We sought the biaxial strain in the (010) plane at which YScSi2O7 (C2) had a band gap of 5.094 eV, within 0.010 eV, and answered the question with rSCAN in GPAW. Before these calculations, the structures had been relaxed with a different method, PBEsol. No settings other than 0, +1, +2 and +3 % could be used for the runs.

Starting at 0 %, the calculation gave 5.333 eV.

The first run used the extreme setting at one end of the available range, and its value was already too high. Only settings on one side of it could therefore bring the value down, and the next run used +1 %, which gave 5.305 eV.

The value had moved the right way but not far enough. The next run was made further along, at +3 %, and gave 5.101 eV.

With this value inside the tolerance, the search was complete after three runs.